### Using the thickness of a film with (101) faces to reach a given density of states near the Fermi level for CoCuSn4 (P4/mmm)

For CoCuSn4 (P4/mmm), which thickness of a film with (101) faces gives a density of states near the Fermi level of 0.54 states/eV per atom, to within 0.01 states/eV per atom? Calculations with PBEsol, run in SIESTA, will tell us. Structural relaxation was done beforehand, with r2SCAN. Calculations are possible at 3.6, 7.2, 10.8 and 14.4 Å, but not at any setting in between.

The first calculation is made at 7.2 Å and gives 0.58 states/eV per atom.

This is too high. With only one run it is not clear which way to go, so a second run is made at 3.6 Å. It gives 0.86 states/eV per atom.

The last step went the wrong way, so the next run is on the other side, at 10.8 Å. It gives 0.54 states/eV per atom.

As this falls within the tolerance, we stop the search, having made three runs in total.

The following table gathers the runs described above, listed in the order they were done.

| thickness (Å) | DOS within 0.2 eV of the Fermi level (states/eV per atom) |
|---|---|
| 7.2 | 0.58 |
| 3.6 | 0.86 |
| 10.8 | 0.54 |